In this example we wanted to know at which biaxial strain in the (11-20) plane the Fermi velocity of AgPd (P3m1) reached 4.414 ×10⁵ m/s, within 0.007 ×10⁵ m/s. We answered this with AM05 calculations in SIESTA. We could only run calculations at -2.4, -1.2, 0, +1.2 and +2.4 %, so we limited the search to these settings.

At +2.4 %, the first calculation gave 4.448 ×10⁵ m/s.

We had started at one end of the range, and the result there was already too high. Because no setting lay further out on that side, the search could only continue in the other direction. The next run used 0 % and returned 4.416 ×10⁵ m/s. That met the target: at 0 % the value was 4.416 ×10⁵ m/s. We needed two runs in total to reach 4.414 ×10⁵ m/s.